Which of the point defects in crystals that contain mercury meets a set change in volume per atom

Which of 10 point defects in crystals that contain mercury has a change in volume per atom of 3.754 %, within 0.100 %? To answer this, PBEsol calculations in the unnamed plane-wave code were run for one candidate at a time.

Each candidate's distance to the site's neighbours, as obtained in earlier calculations, is given in the following table.

| candidate | crystal structure | defect | mean distance to neighbours (Å) |
|---|---|---|---|
| Ag5HgSn2 | Pm | 5% Pb | 3.18 |
| LaHg | P4/mmm | 6.25% Cd, +3% biaxial strain in the (001) plane | 3.56 |
| Zn5HgSeS5 | P3m1 | P-doped, cell of 48 atoms | 2.30 |
| InHgPSe | R3m | 14.3% Ga | 2.41 |
| Cd7HgTe2Se6 | Amm2 | I-doped, cell of 32 atoms | 3.00 |
| ZnHgS2 | P3m1 | As-doped, cell of 36 atoms | 2.48 |
| Zn4Hg2Te3Se3 | P3m1 | Sb-doped, cell of 36 atoms | 2.58 |
| Cd3Hg2S5 | R3m | 5% Bi | 2.78 |
| CuAgHgSnTe4 | I-4 | Mg-doped, cell of 40 atoms | 2.78 |
| Cu6Hg3As4S12 | R3 | P-doped, cell of 25 atoms | 2.30 |

Earlier results for point defects in crystals that contain mercury showed that those with a larger distance to the site's neighbours mostly had a larger change in volume per atom. This trend guided the choice of candidates.

The first calculation, for As-doped ZnHgS2, returned 0.536 %. The result lay below the target. The next candidate, Ag5HgSn2 with 5% Pb, had a larger distance to the site's neighbours (3.18 Å) and gave 3.696 %. This crystal met the target, so the search stopped here.